**Worked exercise: searching crystals of three elements for a given volume per atom**

Among 16 crystals of three elements, one with a volume per atom of 33.12 Å³, within 0.70 Å³, is to be found. Candidates are calculated one by one with r2SCAN+D4 in the unnamed code. To guide the search, we use the mean atomic mass of each candidate, which is already available:

| candidate | mean atomic mass (u) |
|---|---|
| Ga2Se2S (Imm2) | 66 |
| Mg5ZnSe6 (R3) | 55 |
| Ca2MgO3 (P-3m1) | 25 |
| In2AsP (P3m1) | 84 |
| B3P2N (Cmc2_1) | 18 |
| CdSiBi2 (I-42d) | 140 |
| MgBe2As2 (P-3m1) | 38 |
| B2PN (Pmn2_1) | 17 |
| Al3InN4 (Cm) | 31 |
| KClO3 (P2_1/m) | 25 |
| Al2In3P5 (I-4m2) | 55 |
| Be4S3O (P-43m) | 19 |
| B2PN (P-6m2) | 17 |
| Mg3ZnO4 (Cmmm) | 25 |
| MgHg3O4 (P3m1) | 86 |
| In2AsP (R3m) | 84 |

Among crystals of three elements, a higher mean atomic mass mostly goes with a larger volume per atom, according to earlier results. This helps us choose the next candidate.

Our first choice is Mg3ZnO4, which gives 9.33 Å³. This is too low, so we turn to a crystal with a higher mean atomic mass: CdSiBi2, with 140 u. It gives 33.21 Å³. This crystal meets the requirement, and we stop here after two runs.